Which of 13 crystals with the Heusler structure that contain copper has a longitudinal speed of sound of 4.995 km/s, within 0.090 km/s? The longitudinal speed of sound is calculated with PBEsol in VASP, one candidate at a time. Each candidate's mean nearest-neighbour distance, known from earlier calculations, is shown in the table.

| candidate | mean nearest-neighbour distance (Å) |
|---|---|
| Al2CoCu | 2.501 |
| ZrAlCu2 | 2.674 |
| LuInCu2 | 2.795 |
| YScCu2 | 2.878 |
| ZrInCu2 | 2.748 |
| ScGaCu2 | 2.642 |
| HfInCu2 | 2.733 |
| LuTlCu2 | 2.810 |
| ScAlCu2 | 2.656 |
| ScInCu2 | 2.737 |
| TiInCu2 | 2.670 |
| CdCu2Pb | 2.843 |
| HfZnCu2 | 2.635 |

The choice is guided by earlier results for crystals with the Heusler structure that contain copper: where the mean nearest-neighbour distance is larger, the longitudinal speed of sound is mostly lower. A first calculation, for ZrInCu2, returns 4.890 km/s. Since the result falls short of the target, ScInCu2 follows, with a smaller mean nearest-neighbour distance of 2.737 Å, and yields 4.878 km/s. This time the rule fails: ScInCu2 moves away from the target, so more than mean nearest-neighbour distance is at play. The search proceeds. Since the result falls short of the target, HfInCu2 follows, with a smaller mean nearest-neighbour distance of 2.733 Å, and yields 4.381 km/s. Contrary to the rule of thumb, HfInCu2 takes the result away from the target, showing that mean nearest-neighbour distance is not the whole story. Searching continues. Since the result falls short of the target, TiInCu2 follows, with a smaller mean nearest-neighbour distance of 2.670 Å, and yields 4.996 km/s. With a result matching 4.995 km/s, this crystal is the one looked for. It took four runs.